Search for the biaxial strain in the (010) plane that brings the volume per atom of Ag3Sn (Pmmn) to 18.959 Å³, within 0.070 Å³. The values are calculated with PBEsol in VASP 6.6.1. Runs can be made only at 0, +1.5, +3 and +4.5 %. Settings in between cannot be run.

The first run is at +1.5 %. It gives 18.454 Å³. Because stretching a crystal usually gives it more volume and the current value is too low, the next setting to try is +4.5 %. This yields 19.106 Å³. Between +1.5 % and +4.5 % the value crosses the target. The run at +3 % gives 18.770 Å³. No setting meets the tolerance. +3 % and +4.5 % are neighbouring settings. The target 18.959 Å³ lies between their results, but neither result is close enough. The closer one is +4.5 %, with 19.106 Å³. A straight line between the two results reaches the target at about +3.8 %.